## Exercise: a search through crystals that contain thallium for a chosen Young's modulus

The task is to find, among 11 crystals that contain thallium, a crystal whose Young's modulus is 112.6 GPa within 2.0 GPa. We use PBEsol in the unnamed code and calculate one candidate after the other.

We start from the volume per atom of each candidate, which earlier calculations provide. The values are collected below.

```
candidate          volume per atom (Å³)
Tl2CuAgTe4 (I-4)                  32.33
Tl3SbSe3 (R3m)                    29.02
YTlO3 (R32)                       14.46
LiIn2TlC2 (P-6m2)                 17.58
GaTlTe2 (I4/mcm)                  29.48
GaTlCu2S4 (I-42m)                 19.92
InTlTe2 (I4/mcm)                  31.48
ScTlS2 (P6_3/mmc)                 22.17
ZnTlAsSe (R3m)                    26.46
KLi3Tl2I3Br3 (Cm)                 29.84
VTl2CS (P-6m2)                    19.38
```

Earlier results tell us something useful here: among crystals that contain thallium, the Young's modulus is mostly lower when the volume per atom is larger. The choice of candidates follows this trend.

We start with GaTlTe2. Its Young's modulus is 41.5 GPa. That is too low, so the next candidate should have a smaller volume per atom: YTlO3, with 14.46 Å³. It gives 112.7 GPa. This lies within the tolerance of the target, so we have found our crystal.